The aim was to find which of 9 crystals of space group Im-3m had a mean nearest-neighbour distance of 2.8950 Å, within 0.0400 Å. The mean nearest-neighbour distance was calculated for one candidate at a time with AM05 in SIESTA 5.4.2.

The following table lists the mean atomic mass of each candidate, which was known before any calculation.

| candidate | mean atomic mass (u) |
|---|---|
| Cs4IBr3 | 112.28 |
| Li3ZnAg4 | 64.71 |
| CsK3Au4 | 129.76 |
| In4Ni3Ag | 92.90 |
| LiZn3Ag4 | 79.32 |
| Cs3KAu4 | 153.21 |
| Sc4Cu3Au | 70.93 |
| Sc4CuAu3 | 104.28 |
| Cs4I3Br | 124.03 |

The choice of the next candidate was guided by earlier results for crystals of space group Im-3m: in these, a higher mean atomic mass was mostly found together with a larger mean nearest-neighbour distance. The first candidate was LiZn3Ag4, with a mean nearest-neighbour distance of 2.6854 Å. To raise the value, a higher mean atomic mass was needed. In4Ni3Ag, with a mean atomic mass of 92.90 u, came next and gave 2.7619 Å. From the last two results, a straight line pointed to a mean atomic mass of about 116.53 u. The remaining crystal closest to this was Cs4IBr3, with 112.28 u. Its result was 3.8024 Å. A linear estimate from the last two results placed the target near a mean atomic mass of 95.38 u. The closest remaining candidate was Sc4CuAu3, at 104.28 u, which gave 2.8706 Å. Sc4CuAu3 met the target with 2.8706 Å, after four runs.